This search looks for the pressure that brings the band gap of SnPbBi2O6 (R32) to 0.53 eV. A deviation of up to 0.01 eV is accepted. All runs use PBEsol in GPAW 26.7.0. The set of possible settings was limited to 0, 2.5, 5 and 7.5 GPa.

Run one is at 0 GPa, with a result of 0.76 eV. Since the first setting lies at one end of the range, a result that is too high leaves only one side open. The search moves to 2.5 GPa. This run gives 0.70 eV. A straight line through the last two runs reaches the target at about 9.6 GPa. The nearest available setting is 7.5 GPa. It gives 0.53 eV. The result falls within the tolerance. In total, the search took three runs.

Each run mentioned so far appears in the table below. Rows follow the order in which the runs were made.

```
pressure (GPa)  band gap (eV)
0                        0.76
2.5                      0.70
7.5                      0.53
```